Target: a formation energy of -1.03 eV/atom, within 0.10 eV/atom, among 12 crystals of space group Imm2. Each candidate is calculated in turn with SevenNet-l3i5 in SevenNet 0.13.0. Known mean nearest-neighbour distance of the candidates, from previous calculations:

| candidate | mean nearest-neighbour distance (Å) |
|---|---|
| Mg3Se2S | 2.5118 |
| KLaRu2O6 | 2.1002 |
| ZrHfTi2VN5 | 2.1453 |
| Al4AgAu3O8 | 1.9839 |
| AuPd | 2.8311 |
| Al2Ga2InSb5 | 2.7052 |
| Ta2W2Si7Ge | 2.6588 |
| CdHg4Se5 | 2.7067 |
| Y3AlInN5 | 2.3017 |
| SrCaTa2O6 | 2.1308 |
| SrCaSn2O6 | 2.1517 |
| MgSc2ZnAl2O8 | 1.9761 |

The choice was guided by earlier results for crystals of space group Imm2: where the mean nearest-neighbour distance is larger, the formation energy is mostly higher as well.

1. The first candidate is Al4AgAu3O8, with a formation energy of -1.92 eV/atom.
2. Since the last value falls short of the target, a candidate with a larger mean nearest-neighbour distance is chosen. Y3AlInN5 (2.3017 Å) gives -1.06 eV/atom.

The crystal sought has been found.